Tuning the uniaxial stress of Na5In3O4 (Pmm2) by strain along [010] under uniaxial stress

Calculations with MACE-MPA-0 in MACE are used to find the strain along [010] under uniaxial stress at which the uniaxial stress of Na5In3O4 (Pmm2) comes to 0.29 GPa, to within 0.05 GPa. Calculations are available only at -1, -0.5, +0.5 and +1 %.

Starting at +1 %, the calculation gives 0.53 GPa. The value obtained so far is too high. Since more stretching needs more tensile stress, the next setting is +0.5 %, which gives 0.27 GPa. This is within the tolerance of the target, and the search ends here. If interpolated between the runs, a value of exactly 0.29 GPa is obtained at approximately +0.538 %.